## A screen of crystals of space group I-4m2 by band gap

The runs below search 12 crystals of space group I-4m2 for one whose band gap is 2.87 eV, allowing 0.06 eV either way. Each run covers one candidate and uses rSCAN in GPAW. The calculations use structures that had first been relaxed with PBE.

Below, the candidates are listed with their mean atomic mass, which did not need to be calculated for the search.

| candidate | mean atomic mass (u) |
|---|---|
| SnPb | 163 |
| AlGa2As3 | 65 |
| Ga2InAs3 | 80 |
| HfTiSi2O8 | 34 |
| GaIn2As2P | 80 |
| TiSnS4 | 49 |
| BeHg2Te2Se | 124 |
| ZnHg2Te2Se | 133 |
| GePb | 140 |
| MgCd2Se3 | 81 |
| GaIn2Sb3 | 111 |
| Si2Ge3Pb | 80 |

Among crystals of space group I-4m2, earlier results suggest that the band gap mostly falls as the mean atomic mass rises. The search uses this to choose the next candidate.

1. For the first candidate, Si2Ge3Pb, the calculation gives 0.00 eV.
2. Too low, so the next choice is HfTiSi2O8, whose mean atomic mass is lower (34 u). The result is 2.84 eV.

This crystal fits the search, and no further candidates are needed.